# Selection by Young's modulus among crystals that contain tin

From a set of 10 crystals that contain tin, a crystal with a Young's modulus of 76.4 GPa, within 3.0 GPa, is to be found by successive vdW-DF-cx calculations with SIESTA.

The mean nearest-neighbour distance of each candidate, as known from earlier calculations, is listed in the following table.

| candidate | structure | mean nearest-neighbour distance (Å) |
|---|---|---|
| OsSnSe | Pmn2_1 | 2.528 |
| SnTe2 | R-3m | 3.029 |
| ZnCuAgSnS4 | I-4 | 2.353 |
| ZnAg2SnS4 | I-42m | 2.420 |
| CsSnBr3 | cubic perovskite | 3.162 |
| Cu2ZnSnS4 | I-42m | 2.319 |
| Sn2PbSe2S | P3m1 | 2.980 |
| TiSnF8 | Cmmm | 1.893 |
| CsSnI3 | cubic perovskite | 3.367 |
| Li2SnPb | P4/mmm | 3.030 |

In previous results for crystals that contain tin, the mean nearest-neighbour distance and the Young's modulus tend to move in opposite directions, so a larger mean nearest-neighbour distance is taken to indicate a lower Young's modulus when candidates are selected. The first candidate, SnTe2, yields a Young's modulus of 25.6 GPa. A smaller mean nearest-neighbour distance is sought next because the value is too low, and OsSnSe, with a mean nearest-neighbour distance of 2.528 Å, gives 205.9 GPa. A linear estimate from the last two results puts the target near a mean nearest-neighbour distance of 2.888 Å. The nearest remaining candidate, Sn2PbSe2S, with 2.980 Å, yields 78.7 GPa. With this value, the target of 76.4 GPa is reached, and this crystal was taken as the answer after three runs.